My aim in this section is to find the strain along [001] under uniaxial stress at which Fe3Mo3Sn2 (Amm2) attains a mean nearest-neighbour distance of 2.5938 Å, to within 0.0005 Å. The calculations were done with PBEsol, using GPAW. The available data are limited to the settings -2.4, -1.2, 0, +1.2 and +2.4 %.

I started the search at 0 %, where the value comes out as 2.5912 Å. The search has so far produced a value that is too low. As stretching a crystal usually moves its atoms apart, the setting to try next is +1.2 %. Its result is 2.5924 Å. From the last two runs, a linear estimate puts the target at roughly +2.6 %. At +2.4 %, the nearest available setting, the result is 2.5936 Å. That is close enough to 2.5938 Å, and the search is complete.

For reference, I collect every run from this section in the following table, in the order in which they were carried out.

<table>
<tr><th>strain (%)</th><th>mean nearest-neighbour distance (Å)</th></tr>
<tr><td>0</td><td>2.5912</td></tr>
<tr><td>1.2</td><td>2.5924</td></tr>
<tr><td>2.4</td><td>2.5936</td></tr>
</table>